Density of states near the Fermi level of RuPbBi2O6 (Pmm2) as a function of pressure

At which pressure does the density of states near the Fermi level of RuPbBi2O6 (Pmm2) come to 0.285 states/eV per atom, within 0.004 states/eV per atom? Calculations with optB86b-vdW in VASP give the answer. The crystal structures were relaxed beforehand with a different method, r2SCAN. Results can be looked up for the settings 0, 4, 8 and 12 GPa, but not for any intermediate setting.

The first run, at 0 GPa, gives 0.242 states/eV per atom. With the first run at the edge of the range and its value too low, there is just one direction left. We continue with 4 GPa and obtain 0.287 states/eV per atom. This is within the tolerance, so the search stops here.